Which of 11 crystals that contain titanium has a formation energy of −0.8877 eV/atom, within 0.0400 eV/atom? Candidates are calculated one after another with AM05 in VASP. Values of mean nearest-neighbour distance already calculated for the candidates are collected in the following table.

```
candidate,structure,mean nearest-neighbour distance (Å)
Ti3Ir3Si2Ge,P-62m,2.486
Hf3TiGe4,Cmmm,2.630
TiNi,CsCl type,2.570
TiTl2F6,P-3m1,2.126
Ti3Mn,Cu3Au type,2.779
Ti2TaGe6,C222,2.647
Ti2Al,P6_3/mmc,2.649
TiNbCN,P4/mmm,2.150
Ti2In,P6_3/mmc,2.744
Ti2GeC,P6_3/mmc,2.258
TiVGe,I4/mmm,2.559
```

For crystals that contain titanium, earlier calculations indicate that the formation energy is mostly higher where the mean nearest-neighbour distance is larger. Candidates are selected with this in mind.

TiNi is calculated first, giving −0.3570 eV/atom. Since the value is too high, Ti3Ir3Si2Ge is calculated next for its smaller mean nearest-neighbour distance of 2.486 Å. The result is −0.9103 eV/atom. This matches −0.8877 eV/atom within the tolerance, so the search is concluded with this crystal.